For AgHgPd2 (C2/m), the biaxial strain in the (010) plane is to be found at which the mean nearest-neighbour distance comes to 2.867 Å, with a tolerance of 0.004 Å. The runs are done with PBE in the unnamed plane-wave code. The runs are restricted to -2, -1, 0, +1 and +2 %.

The search is started at 0 %, where 2.850 Å results. It is known that stretching a crystal usually moves its atoms apart. With the current value too low, the search was therefore moved to +1 %, which gave 2.865 Å. This result is accepted, as it falls within the tolerance of the target. The search required two runs.